We look for the strain along [1-100] under uniaxial stress that gives TaNbMo3 (R3m) a density of 11.114 g/cm³, to within 0.006 g/cm³, using PBE in VASP 6.6.1. We can run the calculations only at 0, +1.2, +2.4 and +3.6 %.

The run at 0 % gives 11.195 g/cm³. The current value is too high. Because stretching a crystal usually lowers its density, the search continues with +2.4 % and gets 11.113 g/cm³. That lies close enough to 11.114 g/cm³, and the search ends after two runs. For exactly 11.114 g/cm³, interpolation between runs suggests about +2.37 %.